### Searching among crystals of space group R3m for a crystal with a chosen minimum direct gap

Calculations at the rSCAN level in GPAW are used here to find, one by one, which of 11 crystals of space group R3m has a minimum direct gap of 0.52 eV, within 0.06 eV. All structures come from an earlier relaxation with PBEsol. Known values of mean atomic mass for the candidates are collected below.

```
candidate  mean atomic mass (u)
Tl3AsS3                     112
InAlN2                       42
Li2ZnCdP2                    42
Sb3AsS3                      77
MgSiN2                       20
GaInP2                       62
AlGaSbAs                     73
Sn4SeS7                      65
InGaZnO4                     45
GeTe                        100
In2AsP                       84
```

Guiding the choice is a rule from earlier results for crystals of space group R3m: as mean atomic mass rises, minimum direct gap mostly falls.

A first calculation on InAlN2 yields 1.24 eV. Too high. Next is AlGaSbAs, whose mean atomic mass of 73 u is higher, with a result of 0.85 eV. Next, GeTe is chosen, since its mean atomic mass of 100 u lies nearest to the 99 u given by a straight line through the last two results. It gives 0.52 eV. Being within the tolerance, this crystal concludes the search.